The basal-plane phonon-limited resistivity at 300 K of ZrH2 (I4/mmm) should reach 10.66 μΩ cm within 0.10 μΩ cm. The strain along [001] under uniaxial stress is varied to find the point. Method: PBEsol, program: the unnamed code. The choice is limited to -3.6, -2.4, -1.2 and 0 %. Runs at other settings are not possible.

At −1.2 %, the first calculation gives 11.67 μΩ cm. This is too high. One run does not show which way to go, so a second run is made at −3.6 %. It gives 9.96 μΩ cm. Drawing a straight line through the two latest runs points to about −2.6 %. So the next run is at −2.4 %, which gives 10.71 μΩ cm. This lies within the tolerance. The search ends.